### Crystals of four elements screened by formation energy

The question was which of 9 crystals of four elements had a formation energy of -2.2657 eV/atom, within 0.0800 eV/atom. It was answered by r2SCAN calculations in VASP, one candidate after another. The following table lists the mean atomic mass of each candidate, which was known before any calculation.

```
candidate           mean atomic mass (u)
Mg2Ge2Te3Se3 (Cm)                  81.36
FeRuBi2O6 (R-3m)                   67.09
TiNb4CN4 (C2/m)                    48.75
K3Ta3B2O12 (P-62m)                 43.69
Al3BiSbAs (P3m1)                   81.10
HgPbTeSe (P3m1)                   153.59
Zr3Hf3AlSn (R3)                   119.35
Zn3Al2SnO8 (Cm)                    35.49
Co2NiRuSi8 (R3m)                   41.86
```

In earlier results for crystals of four elements, those with a higher mean atomic mass mostly also had a higher formation energy, and this trend guided the search. HgPbTeSe was taken as the first candidate. Its formation energy was -0.2469 eV/atom. This was too high, so a crystal with a lower mean atomic mass came next: FeRuBi2O6, with a mean atomic mass of 67.09 u. It gave -1.1991 eV/atom. The value exceeded the target, so the search moved to a lower mean atomic mass, taking Zn3Al2SnO8 (35.49 u). It gave -2.2891 eV/atom. The search ended here, since this crystal was the one being looked for.